Calculations with PBEsol in VASP 6.6.1 are used to find the biaxial strain in the (001) plane at which the mean nearest-neighbour distance of BN (zinc blende) equals 1.553 Å to within 0.002 Å. Within this work, runs are possible at -2, -1, 0, +1 and +2 % and at no other settings.

A first run is made at 0 % and gives 1.562 Å. It is known that stretching a crystal usually moves its atoms apart. With the present value too high, the next run therefore uses -1 %, which yields 1.554 Å. The tolerance is satisfied at this point, which concludes the search.